A value of the pressure is looked for at which the density of N (Pa-3) lies within 0.040 g/cm³ of 1.630 g/cm³. The calculations are done in VASP with HSE06+D3. Runs are restricted to a fixed set of settings, namely 0, 2, 4 and 8 GPa.

The search is started at 0 GPa, where 1.091 g/cm³ is obtained. A value that is too low has been obtained. As pressure raises the density, the next run is made at 4 GPa. This run yields 1.532 g/cm³.

Since the last step was in the right direction but too short, the next run is made at 8 GPa, further along. It gives 1.753 g/cm³. No available setting gives a result within the tolerance. The target, 1.630 g/cm³, falls between the results of 4 GPa and 8 GPa, which are adjacent settings. Of these, 4 GPa comes closest, with 1.532 g/cm³. If a straight line is drawn between the two results, it meets the target at roughly 5.8 GPa.